My aim is a crystal among 8 crystals with the rock-salt structure that contain chlorine with a band gap of 7.45 eV, give or take 0.20 eV. I run G0W0@LDA calculations in ABINIT 10.8.3 for one candidate after another. For the structures I used geometries previously relaxed with PBEsol.

Here is the mean atomic mass of every candidate, known in advance.

```
candidate  mean atomic mass (u)
KCl                        37.3
RbCl                       60.5
AgCl                       71.7
NaCl                       29.2
CsCl                       84.2
TlCl                      119.9
CuCl                       49.5
LiCl                       21.2
```

For crystals with the rock-salt structure that contain chlorine, the band gap is mostly smaller where the mean atomic mass is higher, according to earlier results. This guided my choice.

1. First I calculated RbCl, and the band gap is 7.83 eV.
2. Since the result is too high, I moved to CsCl, whose mean atomic mass is higher at 84.2 u. The result is 7.58 eV.

The calculation for CsCl gives 7.58 eV, which meets the target. I needed two runs.